### Finding the strain along [100] under uniaxial stress that gives BN (Fmm2) a desired volume per atom

For BN (Fmm2), the strain along [100] under uniaxial stress is sought at which its volume per atom comes to 9.41 Å³, within 0.01 Å³, by means of GFN1-xTB calculations performed with tblite 0.8.0. Calculations are available only at -2.4, -1.2, 0, +1.2 and +2.4 %, so the answer can be given only in terms of these settings.

Starting at 0 %, the first run returns 9.29 Å³.

It is established that stretching a crystal usually gives it more volume. As the value found up to this point is too low, the search continued at +2.4 %, where the calculation gave 9.41 Å³.

With this value inside the tolerance, the search is complete, having taken two runs in total.